### Finding a crystal with a target formation energy among crystals of space group C2/m

Which of 12 crystals of space group C2/m has a formation energy of -0.77 eV/atom, within 0.06 eV/atom? The formation energy is computed one candidate at a time with PBE in Quantum ESPRESSO.

The mean atomic mass is already known for each candidate:

```
candidate	mean atomic mass (u)
Sr2Zr2GaIr4	133
W3Mo2	149
Sc4InN5	36
Ba3Cu2As4	93
Bi4AsBrO4	105
Ta2NbAlCo8	79
Zr2TiSnS8	50
ZrTiN2	42
Na5Li2AgO4	25
RbAu3S2	123
Si3CO8	19
Y2Cl3	57
```

Going by past results for crystals of space group C2/m, those with a higher mean atomic mass mostly show a higher formation energy, and the candidate is chosen accordingly.

I started with ZrTiN2. Its formation energy comes out as -1.71 eV/atom. Too low. A higher mean atomic mass should help, so the next candidate is Ba3Cu2As4, with a mean atomic mass of 93 u. It gives -0.73 eV/atom. This crystal fits, so the search stops.